**Tuning of MgSn2O3 (single layer) toward a target band gap by means of the strain along a shortest lattice vector under uniaxial stress**

Calculations with PBE, performed in GPAW, are used to find the strain along a shortest lattice vector under uniaxial stress that brings the band gap of MgSn2O3 (single layer) to 2.547 eV within 0.005 eV. All calculations were performed on structures previously relaxed with LDA. Runs are possible at 0, +1, +2 and +4 % only, and no other settings were considered.

The initial run is performed at 0 % and gives 2.456 eV.

A value that was too low was obtained at the extreme setting used first, so that only one side of the range was left to be searched. The calculation with +2 % gave 2.502 eV.

Assuming a linear dependence between the last two points, the target would be reached at about +4.0 %. At +4 %, the nearest setting available, 2.547 eV is obtained.

The target value, 2.547 eV, is thus reached within the tolerance, and the search was stopped.